The search covers 12 crystals of space group F-43m, looking for a minimum direct gap of 2.385 eV within 0.100 eV, and each candidate is calculated individually with LDA in FLEUR MaX-R8.1. The geometries used here come from an earlier relaxation with PBEsol. The table below gives the mean atomic mass of each candidate, which is already available.

| candidate | mean atomic mass (u) |
|---|---|
| CsRbPtI6 | 131 |
| LaTiAlPbO6 | 52 |
| BaSrHfTiO6 | 55 |
| Si5PbN8 | 33 |
| TiSi5N8 | 21 |
| LaTiAlGeO6 | 38 |
| ZrSi5N8 | 25 |
| PtTeS | 118 |
| ZnGa4CdO8 | 42 |
| NaBH4 | 6 |
| Si5CN8 | 19 |
| LaTiAlSnO6 | 43 |

Since earlier results for crystals of space group F-43m show that a higher mean atomic mass mostly comes with a smaller minimum direct gap, that relation is used to decide which candidate to try.

First up is NaBH4, with a result of 6.474 eV.

That is too high, so the next candidate should have a mean atomic mass that is higher: CsRbPtI6, with 131 u. It gives 0.286 eV.

Being too low, this calls for a candidate with a mean atomic mass that is lower. BaSrHfTiO6, at 55 u, gives 2.456 eV.

This is the one we were after, which ends the search after three runs.